The question here is which of 8 crystals that contain tellurium has an effective hole mass of 0.52 mₑ, within 0.04 mₑ, with the effective hole mass calculated for one candidate at a time at the PBEsol level in CP2K. Before these calculations, all structures were relaxed using r2SCAN.

The band gap of each candidate is known from earlier calculations and is listed in the following table.

```
candidate            band gap (eV)
Hg2PbTe2Se (Cm)              0.347
Zn4TeSe2S (P1)               0.639
Pb2TeO5 (C2/m)               1.543
BiTeF (P6_3mc)               1.133
Cd3HgPb2Te4Se2 (Cm)          0.733
MgCd6Te6Se (Cm)              0.622
Li2SnTeO6 (R3)               2.013
Cs2TeI3Cl3 (Fmm2)            1.610
```

For crystals that contain tellurium, earlier results show that the band gap and the effective hole mass mostly rise together, with a larger band gap usually coinciding with a larger effective hole mass, and the search made use of this.

The first candidate is Pb2TeO5, whose effective hole mass comes out as 1.33 mₑ. As the result exceeds the target, the search turns to a crystal with a smaller band gap, namely Cd3HgPb2Te4Se2 (0.733 eV), and obtains 0.46 mₑ. Since the target is undershot, the next candidate is BiTeF, whose band gap is larger at 1.133 eV, and it returns 0.50 mₑ. This value matches the target of 0.52 mₑ within the tolerance, so this crystal is the one sought.